# Searching among crystals that contain gallium for a crystal with a chosen volume per atom

Among 10 crystals that contain gallium, one with a volume per atom of 14.4 Å³ within 0.4 Å³ is sought. The calculations use CHGNet 0.3.0 in the chgnet package, one candidate at a time.

The mean atomic mass is already known for each candidate and is listed below.

```json
[
  {"candidate": "Al2GaN3", "structure": "Cmc2_1", "mean atomic mass (u)": 28},
  {"candidate": "GaAl3N4", "structure": "Pmn2_1", "mean atomic mass (u)": 26},
  {"candidate": "Al3GaO6", "structure": "R-3", "mean atomic mass (u)": 25},
  {"candidate": "Mn3Ga2Co6Sn", "structure": "P-3m1", "mean atomic mass (u)": 65},
  {"candidate": "V2GaN", "structure": "P6_3/mmc", "mean atomic mass (u)": 46},
  {"candidate": "NaGdGa6", "structure": "P4/mmm", "mean atomic mass (u)": 75},
  {"candidate": "ScGaN2", "structure": "R3m", "mean atomic mass (u)": 36},
  {"candidate": "GaBAs2", "structure": "P3m1", "mean atomic mass (u)": 58},
  {"candidate": "Al5GaAs3P3", "structure": "P3m1", "mean atomic mass (u)": 44},
  {"candidate": "AlGaCu2O4", "structure": "Pnnm", "mean atomic mass (u)": 36}
]
```

Earlier results for crystals that contain gallium show that those with a higher mean atomic mass mostly have a larger volume per atom. This guides the choice among the candidates. Starting with NaGdGa6, the calculation gives 19.7 Å³. Too high. Next is V2GaN, whose mean atomic mass of 46 u is lower, with a result of 11.7 Å³. From the last two results, a straight line points to a mean atomic mass of about 56 u. Closest to that is GaBAs2, with 58 u, which gives 18.1 Å³. With three runs completed, the search comes to an end without finding the wanted crystal. Both the results and the rule behind the search point to a mean atomic mass between 46 u and 58 u. Among the candidates not yet computed, none has a value in that interval. The best result remains V2GaN's, with 11.7 Å³.